Among 10 crystals of two elements, one with a shear modulus of 26.24 GPa, within 2.00 GPa, was searched for by calculating candidates one by one with PET-OMat-S in UPET. Earlier calculations provide the volume per atom for every candidate, as given below.

| candidate | structure | volume per atom (Å³) |
|---|---|---|
| Al5Co3 | Pm | 12.9 |
| InSn3 | I4/mmm | 27.8 |
| SiGe | P-6m2 | 22.0 |
| LiAg | CsCl type | 16.1 |
| NiAg3 | Pmm2 | 16.0 |
| InTe | CsCl type | 28.9 |
| NiAg3 | P-6m2 | 16.0 |
| CuCl | wurtzite | 19.7 |
| AgS3 | Im-3m | 17.5 |
| LaY | R-3m | 34.5 |

For crystals of two elements, earlier results indicate that the shear modulus is mostly lower where the volume per atom is larger. This served as a guide in the search. We began with CuCl, whose shear modulus comes out as 10.73 GPa. With the value below the target, we turned to Al5Co3, whose volume per atom is smaller at 12.9 Å³, giving 46.30 GPa. From the last two results, a straight line meets the target at a volume per atom of roughly 16.7 Å³. Among those left, LiAg is nearest with 16.1 Å³, and its result is 11.90 GPa. The result falls short of the target. Moving to a smaller volume per atom, we calculated NiAg3 (Pmm2) (16.0 Å³) and obtained 27.20 GPa. With this result within the tolerance, the crystal meets the target of 26.24 GPa, and no further candidates were examined.